For YAlN2 (P3m1), the question was which biaxial strain in the (0001) plane would bring the transverse speed of sound to 2.933 km/s, within 0.020 km/s. Runs with PBEsol in Quantum ESPRESSO were made to settle it. The available settings were -2, -1, 0, +1 and +2 %, and no calculations were made between or beyond them.

At −1 %, the first calculation gave 3.089 km/s.

The value was too high. Since one run could not tell us the direction, we tried 0 % next and obtained 3.179 km/s.

According to a straight line through the two latest points, the target lay near −2.7 %. A run at −2 %, as close to this as possible, gave 2.930 km/s.

This was within the tolerance of the target, and the search ended after three runs.